### Finding the share of Ti replaced by Nb at which TiC (rock salt) reaches a target Debye temperature

The question addressed here is which share of Ti replaced by Nb brings the Debye temperature of TiC (rock salt) to 931.36 K, to within 9.00 K, and it is answered by a series of PBEsol calculations with Quantum ESPRESSO 7.5. Within the present set of calculations, the setting can take only the values 0, 25, 50 and 100 %, and values in between are not accessible.

We begin at 25 %, where the calculation yields 899.46 K. Because the value is too low and the direction of the change is not yet known, a second calculation is carried out at 50 %, giving 855.05 K. A straight line through the last two runs reaches the target at about 7 %. The nearest available setting is 0 %, and there the calculation gives 937.36 K. Since this falls inside the tolerance, the search ends, after three runs in total.